Among 13 crystals that contain nickel, I searched for a mean nearest-neighbour distance of 2.48 Å within 0.01 Å, running PBEsol in VASP 6.6.1 for one candidate at a time. Candidates with their known mean atomic mass:

```json
[
  {"candidate": "Al2Co2NiPt", "structure": "P-4m2", "mean atomic mass (u)": 71},
  {"candidate": "CoNi2Ru2Si10", "structure": "R3m", "mean atomic mass (u)": 44},
  {"candidate": "Mn2FeCoNi2Pt2", "structure": "P4mm", "mean atomic mass (u)": 92},
  {"candidate": "CoNi12PdPt2", "structure": "Fmm2", "mean atomic mass (u)": 79},
  {"candidate": "FeNiB2", "structure": "Cm", "mean atomic mass (u)": 34},
  {"candidate": "NiPdSi2", "structure": "Pm", "mean atomic mass (u)": 55},
  {"candidate": "Fe2Ni2Pd5Si", "structure": "P4/mmm", "mean atomic mass (u)": 79},
  {"candidate": "MnCo4Ni3", "structure": "P-4m2", "mean atomic mass (u)": 58},
  {"candidate": "NiIr4Si10", "structure": "I4/m", "mean atomic mass (u)": 74},
  {"candidate": "Fe5Ni3Pt2", "structure": "P4/mmm", "mean atomic mass (u)": 85},
  {"candidate": "NiIr3Si8", "structure": "R-3m", "mean atomic mass (u)": 72},
  {"candidate": "CaCoNiAs2", "structure": "I-4m2", "mean atomic mass (u)": 62},
  {"candidate": "CoNi2Pd", "structure": "Pmm2", "mean atomic mass (u)": 71}
]
```

In crystals that contain nickel, the mean atomic mass and mean nearest-neighbour distance have mostly moved together in earlier results: a higher mean atomic mass, a larger mean nearest-neighbour distance. That is used to pick the next candidate.

First candidate: CoNi2Ru2Si10, with a mean nearest-neighbour distance of 2.33 Å.

That is below target. Next is MnCo4Ni3, with a higher mean atomic mass of 58 u. Result: 2.43 Å.

From a straight-line estimate the target should lie at a mean atomic mass of about 65 u. Next is CaCoNiAs2 (62 u), giving 2.48 Å.

This crystal meets the target within the tolerance. Total: three runs.